Searching crystals of space group Pmm2 for a chosen effective hole mass

Among 11 crystals of space group Pmm2, we look for an effective hole mass of 0.14 mₑ with a tolerance of 0.01 mₑ. The effective hole mass of each candidate is calculated with PBE in VASP 6.6.1, one at a time. The following table gives the band gap of the candidates, taken from earlier calculations.

```
candidate    band gap (eV)
Sc6AlGaN8            0.455
Zn4Te2SeS            0.866
MgZn3S4              2.269
MgZn3Se4             1.427
ZnCd3Te2SeS          0.454
MgZn3Te4             1.280
Al5GaSb5As           0.628
Al2GaInSb4           0.298
BeCdTeSe             0.955
Mg2Hg2Te3Se          0.432
ZnCd2TeSeS           0.445
```

Earlier results for crystals of space group Pmm2 show that those with a larger band gap mostly have a larger effective hole mass. This rule guides the choice of the next candidate. Candidate 1 is MgZn3Te4, with a calculated effective hole mass of 0.23 mₑ. The value exceeds the target, so a crystal with a smaller band gap comes next. For Zn4Te2SeS, with 0.866 eV, the result is 0.21 mₑ. To lower the result, we choose a smaller band gap. The candidate Sc6AlGaN8 (0.455 eV) gives 0.39 mₑ. The result for Sc6AlGaN8 moved away from the target, against the rule of thumb. So the band gap does not decide everything. The search continues. To lower the result, we choose a smaller band gap. The candidate Mg2Hg2Te3Se (0.432 eV) gives 0.14 mₑ. No further crystals need to be checked, because this result is within the tolerance. This crystal is the one that was looked for.